Among 11 crystals of four elements, we want one whose effective electron mass is 0.34 mₑ, within 0.03 mₑ. The effective electron mass is calculated for each candidate in turn, with optB88-vdW in VASP. We already have the band gap of every candidate from earlier calculations. The table sums it up.

<table>
<tr><th>candidate</th><th>structure</th><th>band gap (eV)</th></tr>
<tr><td>Th2BrN2Cl</td><td>P4mm</td><td>2.479</td></tr>
<tr><td>AlBAsN</td><td>Amm2</td><td>1.486</td></tr>
<tr><td>Ba2ZrTiO6</td><td>P4/mmm</td><td>1.755</td></tr>
<tr><td>AlInCu2Te4</td><td>I-4</td><td>0.406</td></tr>
<tr><td>K3NaTe2O8</td><td>P-3m1</td><td>2.365</td></tr>
<tr><td>Al2CuAgTe4</td><td>I-42m</td><td>0.499</td></tr>
<tr><td>In4SeC2S</td><td>I-4</td><td>0.299</td></tr>
<tr><td>Ga4SeC2S</td><td>I-4</td><td>1.474</td></tr>
<tr><td>YScGaN3</td><td>P3m1</td><td>0.898</td></tr>
<tr><td>NaGa2AgTe4</td><td>I-4</td><td>0.601</td></tr>
<tr><td>MgSiAsP</td><td>I2_12_12_1</td><td>1.365</td></tr>
</table>

For crystals of four elements, earlier results point to a trend: the band gap and the effective electron mass mostly rise together. So a larger band gap suggests a larger effective electron mass, and we pick accordingly. For the first candidate, NaGa2AgTe4, the effective electron mass is 0.09 mₑ. We fell short, so the next pick has a larger band gap. That is MgSiAsP, with 1.365 eV, giving 0.35 mₑ. This crystal fits the requirement, which wraps up the search after two runs.